A screen of crystals that contain cadmium by volume per atom

The question here is which of 14 crystals that contain cadmium reaches a volume per atom of 12.294 Å³, within 0.500 Å³. Candidates are calculated one after the other with SevenNet-0, using SevenNet 0.13.0.

The table below lists the mean atomic mass of each candidate, which was known before the search began.

```json
[
  {"candidate": "In2CdSnO6", "structure": "P-6m2", "mean atomic mass (u)": 55.68},
  {"candidate": "Zn3Cd3Se2S4", "structure": "P3m1", "mean atomic mass (u)": 68.30},
  {"candidate": "CdCO3", "structure": "R-3c", "mean atomic mass (u)": 34.48},
  {"candidate": "MgCd2SnO4", "structure": "P3m1", "mean atomic mass (u)": 53.98},
  {"candidate": "Mg3Zn2CdO6", "structure": "Cm", "mean atomic mass (u)": 34.34},
  {"candidate": "CdCu2SiO4", "structure": "Pmn2_1", "mean atomic mass (u)": 41.45},
  {"candidate": "HfCd2SnO6", "structure": "R3", "mean atomic mass (u)": 61.80},
  {"candidate": "CdHgTeSe", "structure": "Pmm2", "mean atomic mass (u)": 129.89},
  {"candidate": "CdGeP2", "structure": "P-4m2", "mean atomic mass (u)": 61.75},
  {"candidate": "Cd2SiSnN4", "structure": "Pc", "mean atomic mass (u)": 53.46},
  {"candidate": "In2CdS4", "structure": "spinel", "mean atomic mass (u)": 67.18},
  {"candidate": "Cd2SnO4", "structure": "Pbam", "mean atomic mass (u)": 58.22},
  {"candidate": "Cd2Co6CN", "structure": "P4/mmm", "mean atomic mass (u)": 60.44},
  {"candidate": "Mg3Zn2CdO6", "structure": "P31m", "mean atomic mass (u)": 34.34}
]
```

Earlier results for crystals that contain cadmium show that those with a higher mean atomic mass mostly have a larger volume per atom. This guides the choice of candidates.

The first candidate is In2CdSnO6, and its volume per atom comes out as 14.239 Å³. That is above the target. The next candidate therefore has a lower mean atomic mass: MgCd2SnO4, at 53.98 u, which gives 16.364 Å³. MgCd2SnO4 did not follow the rule of thumb: its result lies further from the target. The mean atomic mass is therefore not all that matters. The search goes on. To bring the result down, the search picks a crystal with a lower mean atomic mass: CdCu2SiO4 (41.45 u). It gives 12.445 Å³. This crystal fits the search, and no further candidates are needed.